Problem: at which pressure does the lattice parameter a of SrCaSn2O6 (Fm-3m) reach 8.01 Å, within 0.01 Å? We answer this with revTPSS calculations in VASP 6.6.1. Calculations are available only at the following settings: 0, 2.5, 5 and 7.5 GPa.

To start, we try 0 GPa, which gives 8.12 Å.

Recall that pressure usually shortens the lattice parameters. The value so far being too high, the next run takes 5 GPa, and the result is 8.05 Å.

Next, a straight line through the two latest points suggests about 7.9 GPa. The nearest available choice, 7.5 GPa, yields 8.01 Å.

With this result inside the tolerance, the search ends after three runs.